## The biaxial strain in the (100) plane at which MgScGaSnN4 (Pm) attains a specified band gap

The aim is to find the biaxial strain in the (100) plane at which MgScGaSnN4 (Pm) attains a band gap of 2.30 eV (tolerance 0.02 eV). Calculations with HSE06+D3(BJ)-ATM in the unnamed code are used to answer this. The structures used here are those obtained from an earlier relaxation with PBEsol. The admissible settings are limited to 0, +1.2, +2.4 and +3.6 %.

At 0 %, the initial calculation yields 2.45 eV.

An extreme setting was used for the first run, and the resulting value exceeded the target. The remaining settings all lie on one side of it. Of these, +2.4 % came next and gave 2.31 eV. This lies within the tolerance, and the search ends here.